## Which of the crystals of three elements reaches a target minimum direct gap

Which of 12 crystals of three elements has a minimum direct gap of 1.752 eV, within 0.200 eV? We calculate the minimum direct gap candidate by candidate with LAK in VASP 6.6.1. A relaxation with PBE precedes these calculations and fixes the structures.

We start from the mean atomic mass, which is known for all candidates:

\begin{tabular}{lr}
\hline
candidate & mean atomic mass (u) \\
\hline
Hf3GeO8 (Pmm2) & 61.3 \\
Sr2SnO4 (I4/mmm) & 51.1 \\
TlSbO3 (R-3) & 74.8 \\
La3YO6 (P3m1) & 60.2 \\
CuBF4 (Cmcm) & 25.1 \\
SiGeO4 (C222\_1) & 27.5 \\
K2TiCl6 (Fm-3m) & 37.6 \\
Al2B3Sb5 (I-4m2) & 69.5 \\
La2SO2 (P-3m1) & 68.4 \\
AlGa3Sb4 (P-43m) & 90.4 \\
Cd3Se2S (Cmc2\_1) & 87.9 \\
Zn3Te2S (I-4m2) & 80.6 \\
\hline
\end{tabular}

Among crystals of three elements, a higher mean atomic mass has mostly gone together with a smaller minimum direct gap in earlier results, and the search makes use of this.

We begin with Hf3GeO8 and find 2.735 eV. To lower the result, we pick TlSbO3, whose mean atomic mass is higher at 74.8 u. The calculation gives 3.043 eV. For TlSbO3 the value moves the wrong way. The mean atomic mass guides the search only in part, and we continue. Since the result is too high, we go to a higher mean atomic mass: Cd3Se2S, at 87.9 u, gives 1.400 eV. A linear estimate from the last two results places the target near a mean atomic mass of 85.1 u. We take Zn3Te2S, the closest remaining candidate at 80.6 u, and obtain 1.724 eV. That is within the tolerance, so the search has found its crystal.